Which strain along [0001] under uniaxial stress gives Ti2GeC (P6_3/mmc) a density of 5.67 g/cm³, within 0.01 g/cm³? Calculations with PBEsol, carried out in GPAW 26.7.0, settle this. Calculations are available only at 0, +1, +2 and +3 %.

A first run at 0 % gives 5.75 g/cm³. Because stretching a crystal usually lowers its density, the search can respond to a value that is too high in a definite way. It continues with +1 %. That run gives 5.72 g/cm³. Fitting a straight line through the last two runs suggests about +2.7 %. At +3 %, the nearest available setting, the value is 5.67 g/cm³. This lies within the tolerance of the target, and the search ends.